Controlling the lattice parameter c of Si6GeSn (P-42m) through the share of Si replaced by Pb

To determine the share of Si replaced by Pb at which Si6GeSn (P-42m) attains a lattice parameter c of 5.766 Å, within 0.060 Å, a series of r2SCAN calculations was carried out in the unnamed plane-wave code. Only the settings 0, 16.7, 50, 83.3 and 100 % can be examined, as the runs are restricted to these values.

The first calculation, at 50 %, gives 6.193 Å.

To learn how the value responds, a second run at 83.3 % follows the first, too high, result. It gives 6.529 Å.

The straight line connecting the two latest results crosses the target at about 8 %, and the nearest available choice, 0 %, gives 5.614 Å.

A linear estimate based on the two most recent runs places the target near 14 %, so the next calculation is made at 16.7 %, the closest available setting. It yields 5.793 Å.

That result falls within the tolerance, which brought the search to an end.

All runs mentioned in the preceding account are summarized below in their original order.

| share replaced (%) | c (Å) |
|---|---|
| 50 | 6.193 |
| 83.3 | 6.529 |
| 0 | 5.614 |
| 16.7 | 5.793 |